The question was at which strain along [010] under uniaxial stress the volume per atom of MnCd2S3 (Imm2) would come to 23.380 Å³, with a tolerance of 0.006 Å³. Calculations with PBEsol in GPAW were used to answer it. The available settings were 0, +0.75, +1.5 and +2.25 %, and no runs were made at other values.

The search began with a run at 0 % and a result of 23.265 Å³. The value at that point was too low. Since stretching a crystal usually gives it more volume, the next run used +0.75 %, which gave 23.307 Å³. A linear estimate from the last two runs put the target at about +2.05 %, so we ran at +2.25 %, the closest setting available. It gave 23.382 Å³. The value fell within the tolerance around the target of 23.380 Å³, which ended the search.